The aim is to identify, among 12 crystals of space group P6_3/mmc that contain nitrogen, a crystal with a minimum optical phonon frequency of 86 cm⁻¹ within 8 cm⁻¹, calculating the minimum optical phonon frequency of one candidate after another with PET-OMAD-S in UPET.

For each candidate, the table gives the mean atomic mass, which is known in advance.

| candidate | mean atomic mass (u) |
|---|---|
| GaSn2N | 80.3 |
| ScN | 29.5 |
| Hf2SN2 | 83.4 |
| RuMoN2 | 56.3 |
| GaCN2 | 27.4 |
| Hf4AlN3 | 97.9 |
| Li3N | 8.7 |
| TlCN2 | 61.1 |
| AlW2N | 102.2 |
| AlCN2 | 16.8 |
| VZn3N3 | 41.3 |
| AlSn2N | 69.6 |

The choice is guided by earlier results for crystals of space group P6_3/mmc that contain nitrogen, in which the minimum optical phonon frequency mostly falls as the mean atomic mass rises.

The crystal AlCN2 comes first, and its minimum optical phonon frequency turns out to be 198 cm⁻¹. That is too high, so a crystal with a higher mean atomic mass is chosen next: TlCN2, whose mean atomic mass is 61.1 u. It gives 28 cm⁻¹. A linear estimate through the previous two points places the target at a mean atomic mass near 46.0 u. Of the untried candidates, VZn3N3 with 41.3 u lies closest and comes out at 84 cm⁻¹. This result lies within the tolerance, and the crystal is the one sought.